We ask at which strain along [1-100] under uniaxial stress the uniaxial stress of GaN (wurtzite) reaches -7.105 GPa, within 0.700 GPa. PBEsol calculations in VASP answer this. Calculations are available only at -2.4, -1.2, +1.2 and +2.4 %.

A first run at +1.2 % yields 3.469 GPa. The value so far is too high. Since more stretching needs more tensile stress, the next run uses -2.4 %. It gives -6.918 GPa. This value is close enough to -7.105 GPa. The search is complete after two runs.